### The minimum optical phonon frequency of TiFe2Sn (Heusler) as a function of biaxial strain in the (001) plane

The aim was to find the biaxial strain in the (001) plane at which the minimum optical phonon frequency of TiFe2Sn (Heusler) came to 224.8 cm⁻¹, within 0.6 cm⁻¹. The runs used PET-OMAD-S in UPET. Only a fixed set of settings was available for the simulations: -1.5, -1, -0.5 and 0 %.

The first run, at -1.5 %, gave 223.0 cm⁻¹. An extreme setting opened the search and produced a value below the target. The next step therefore went the only way left, to -0.5 %, where the result was 228.8 cm⁻¹. A straight line through the last two runs reached the target at about -1.19 %. The nearest available setting was -1 %, which gave 225.9 cm⁻¹. The target of 224.8 cm⁻¹ lay between the results for -1.5 % and -1 %, two neighbouring settings, but neither came within the tolerance. The closer of the two was -1 %, at 225.9 cm⁻¹. A straight line between the two results reached the target at about -1.19 %.